Finding the pressure that gives InAuTeSe (P3m1) a chosen lattice parameter c

At which pressure does the lattice parameter c of InAuTeSe (P3m1) reach 6.99 Å, within 0.02 Å? Calculations with TPSS in VASP 6.6.1 answer this. Only the settings 0, 2, 4 and 6 GPa are available for runs.

Starting at 0 GPa, the calculation gives 7.29 Å.

It is known that pressure usually shortens the lattice parameters. As the value obtained so far is too high, the search moves to 4 GPa, and the result there is 6.99 Å. The result lies within the tolerance, and the search stops here.